Among 11 crystals that contain tantalum, one with a formation energy of −1.35 eV/atom, within 0.10 eV/atom, was sought. The formation energy was calculated for one candidate at a time with VASP at the SCAN level. The following table lists the candidates together with their known mean atomic mass.

```
candidate   structure  mean atomic mass (u)
BaTaNO2          P4mm                 72.86
LuYTa2O8           P2                 62.81
TaNb2N3           R32                 68.13
TaW2N3            R32                 98.44
TaMoN2          P-6m2                 76.23
TaPt           P4/nmm                188.01
LiTaNbAgO6         R3                 48.47
Ta3C2             R3m                113.37
TaN           WC type                 97.48
LuTaO4           P2_1                 69.99
TaCrN2           Imm2                 65.24
```

Among crystals that contain tantalum, a higher mean atomic mass has mostly been found together with a higher formation energy in earlier results. The choice of the next candidate is guided by this.

1. The first candidate was LiTaNbAgO6, for which a formation energy of −2.46 eV/atom was obtained.
2. The value falls short of the target. Accordingly, TaMoN2, whose mean atomic mass is higher at 76.23 u, was calculated next and yielded −0.80 eV/atom.
3. Drawing a straight line through the previous two results pointed to a mean atomic mass of about 67.03 u. Among those left, TaNb2N3 (68.13 u) was closest. Its result was −1.26 eV/atom.

This crystal meets the tolerance and is recorded as the result of the search, which required three runs.